Search over 8 crystals of space group P6_3mc that contain sulfur for a minimum direct gap of 3.000 eV, within 0.080 eV. Method: HSE06@PBE. Program: GPAW. One candidate per run. The calculations use structures relaxed beforehand with PBEsol.

Candidates and their known mean atomic mass:

```
candidate,mean atomic mass (u)
BeHgS2,68
CdZnS2,60
CdS,72
CdHgS2,94
MgHgS2,72
ZnHgS2,83
ZnBeS2,35
ZnS,49
```

For crystals of space group P6_3mc that contain sulfur, earlier results indicate that the minimum direct gap is mostly smaller where the mean atomic mass is higher. The search uses this to decide which candidate to try.

First candidate: MgHgS2, with 1.733 eV. That is too low. So the next candidate has a lower mean atomic mass: ZnS, with 49 u. It gives 3.450 eV. A linear estimate from the last two results gives a mean atomic mass of about 55 u. The nearest candidate left is CdZnS2 (60 u). Result: 2.428 eV. Status: no match. Expected mean atomic mass range: 49 u to 60 u, from the results so far and the search rule. Untried candidates in this range: none. Closest result: ZnS, with 3.450 eV.